Screening of crystals with the antifluorite structure for a target lattice parameter a

LAK calculations in VASP are used to identify, among 10 crystals with the antifluorite structure, a crystal whose lattice parameter a equals 4.26 Å within 0.10 Å. One candidate is calculated at a time. The following table gives the mean atomic mass of each candidate, which is known in advance.

| candidate | mean atomic mass (u) |
|---|---|
| Fe2Ni | 56.79 |
| Na2O | 20.66 |
| Mg2Si | 25.56 |
| Ga2Pt | 111.51 |
| Rb2O | 62.31 |
| Ga2Au | 112.14 |
| Rb2Te | 99.51 |
| V2Ni | 53.53 |
| Be2C | 10.01 |
| Rb2Se | 83.30 |

Earlier results for crystals with the antifluorite structure show that a higher mean atomic mass mostly goes with a larger lattice parameter a, and this trend is used to guide the choice of candidates.

Ga2Au is calculated first and gives 6.22 Å. The result lies above the target, and the next candidate is therefore V2Ni, whose mean atomic mass is lower at 53.53 u. A value of 5.63 Å is obtained. Since this result is too high, a crystal with a lower mean atomic mass is selected next: Be2C, with 10.01 u, which gives 4.32 Å. This crystal is therefore the one sought, and the search was ended after three runs.